## Searching among crystals of space group Imm2 that contain phosphorus for a given Debye temperature

Using PET-OMat-S in UPET, we calculate the Debye temperature of one candidate after another from 11 crystals of space group Imm2 that contain phosphorus until one comes within 10 K of 313 K.

The table below gives the mean atomic mass of each candidate, which is known in advance.

| candidate | mean atomic mass (u) |
|---|---|
| In5AsP3N | 75.60 |
| NbVP2 | 51.45 |
| Ga7As2P3N2 | 54.20 |
| In7As2P3N2 | 76.75 |
| GaIn4As3P2 | 81.57 |
| GaIn4As2P3 | 77.18 |
| Al2InAsP2 | 50.94 |
| Al5Sb4P | 65.29 |
| AlIn2SbP2 | 73.39 |
| B7As2P3N2 | 24.75 |
| Al7As2P3N2 | 32.83 |

Among crystals of space group Imm2 that contain phosphorus, a higher mean atomic mass has mostly gone together with a lower Debye temperature in earlier results, and this is used to choose among the candidates.

First, AlIn2SbP2 is calculated, giving 279 K.

The result is below the target. We therefore move to a lower mean atomic mass and take Al5Sb4P (65.29 u), which gives 307 K.

This is the crystal that was sought, so the search stops after two runs.